### Picking a crystal with a set elastic constant C11 from crystals that contain aluminium

Here the task is to pick, out of 10 crystals that contain aluminium, one whose elastic constant C11 is 148 GPa, within 2 GPa. Each candidate is run separately with PET-OMAD-S in UPET 0.3.1. Earlier calculations give the formation energy of every candidate, listed below.

```
candidate,structure,formation energy (eV/atom)
Li4AlAu2Pb,R3m,-0.45
Al4SbAs3,P3m1,-0.32
SrAl2InSb,P3m1,-0.20
Y3Mg2Al,P-3m1,-0.22
AlGa5In2P8,P3m1,-0.34
AlGa4P5,I-4m2,-0.43
Al5AsP4,I-4m2,-0.54
Al2Ga2SbP3,P3m1,-0.32
AlAg2Pt2As,P4mm,-0.23
AlIn2P3,P3m1,-0.30
```

Among crystals that contain aluminium, a higher formation energy mostly goes with a lower elastic constant C11, at least in earlier results. That is a useful guide here. A first run on AlAg2Pt2As yields 144 GPa. That is too low, so a crystal with a lower formation energy comes next: AlIn2P3, whose formation energy is −0.30 eV/atom. It gives 121 GPa. That moved away from the target for AlIn2P3, so the rule based on formation energy clearly has limits. With the last result too low, AlGa4P5 follows (formation energy −0.43 eV/atom, which is lower), and it gives 147 GPa. It falls within the tolerance, so the crystal has been found.